For Ga2O3 (R-3c), the question was at which share of Ga replaced by Al its lattice parameter c would equal 13.0502 Å, within 0.0200 Å. It was answered with r2SCAN calculations run in the unnamed plane-wave code. Runs were possible only at 0, 25, 50, 75 and 100 %.

The first calculation was done at 0 % and gave 13.4416 Å. Because the first run had already used an extreme setting and its value was too high, the search could only move in one direction. The next run used 25 %, which gave 13.3254 Å. From the last two runs, a linear estimate placed the target near 84 %. The closest setting that could be used was 75 %, where the value was 13.1032 Å. The last step went the right way but not far enough, so the next run was at 100 %, further on. It gave 12.9951 Å. No setting met the target. The target of 13.0502 Å lay between the results for the neighbouring settings 75 % and 100 %, but neither result was within the tolerance. The closest was 75 %, with 13.1032 Å. A straight line between the two results reaches the target at about 87 %.